The task: find the biaxial strain in the (001) plane at which VAg3O4 (C2/c) has a density of 6.123 g/cm³, give or take 0.010 g/cm³. Calculations with r2SCAN, run in VASP, will answer it. For this question, the allowed settings are -1.5, 0, +1.5 and +3 %. A run at any other setting is not possible.

Our first try is at 0 %, and it gives 6.298 g/cm³. So far the value is too high. Since stretching a crystal usually lowers its density, the next setting should lie on the side this points to, so we try +3 %. It gives 6.117 g/cm³. Here the result matches the target of 6.123 g/cm³ within the tolerance, and the search ends. For a finer answer, interpolation between the runs puts exactly 6.123 g/cm³ at roughly +2.90 %.